# Which biaxial strain in the (001) plane gives TiNbVO6 (Cm) the wanted mean nearest-neighbour distance

The aim is the biaxial strain in the (001) plane at which the mean nearest-neighbour distance of TiNbVO6 (Cm) comes to 1.941 Å, within 0.001 Å. The runs use PBE in VASP. Only the settings -3, -1.5, 0, +1.5 and +3 % can be computed.

A first calculation at 0 % returns 1.948 Å.

The current value is too high, and stretching a crystal usually moves its atoms apart. This points to −3 % as the next setting. It gives 1.941 Å.

This is within the tolerance, so the search ends.